Target: a volume per atom of 14.072 Å³ for Al4Ni3 (C2/m), within 0.020 Å³. The setting varied is biaxial strain in the (100) plane, and the volume per atom is calculated with PBEsol using VASP. Runs are available only at -2.4, -1.2, 0, +1.2 and +2.4 %.

Run 1 was made at 0 % and gave 14.017 Å³.

So far the value is too low, and stretching a crystal usually gives it more volume. On that basis +1.2 % is next. Outcome: 14.077 Å³.

Since this is within tolerance, the search ends after two runs.